The task is to find the biaxial strain in the (001) plane at which AlP (zinc blende) has a strain normal to the plane of −0.489 %, to within 0.100 %. Each run uses PET-MAD-S 1.6+D3(BJ) in UPET 0.3.1. Runs can only be done at -1, -0.5, +0.5 and +1 %. Nothing in between is available.

A first run at +1 % gives a value of −0.960 %.

So far the result is too low. It is known that a crystal that is stretched in a plane usually gets thinner across it. This points to +0.5 % as the next setting, and it gives −0.466 %.

This meets the tolerance, which ends the search after two runs.

Interpolation puts the setting for exactly −0.489 % at roughly +0.523 %.